### Mean nearest-neighbour distance of NbS2 (single layer) as a function of share of S replaced by Se

For NbS2 (single layer), we look for the share of S replaced by Se at which the mean nearest-neighbour distance equals 2.4934 Å within a tolerance of 0.0070 Å. The answer is found by running SevenNet-0 calculations in SevenNet at several settings. Because runs are possible only at 0, 37.5, 62.5, 75 and 100 %, any setting outside this list lies beyond what the data set can address.

The search begins at 75 %, where the result is 2.5478 Å.
This is too high, and a single run does not show which way to move, so a second run is made at 100 %, which gives 2.6253 Å.
Drawing a straight line through the two most recent results puts the target at about 57 %. The closest setting that can be used is 62.5 %, which gives 2.5398 Å.
A linear estimate from the last two runs places the target near 42 %, so the next run is made at the nearest available setting, 37.5 %. It yields 2.5132 Å.
Since the last change helped but did not go far enough, the next calculation is placed at 0 %, beyond the previous setting. It gives 2.4935 Å.
With this the search was complete, since the result is within the tolerance.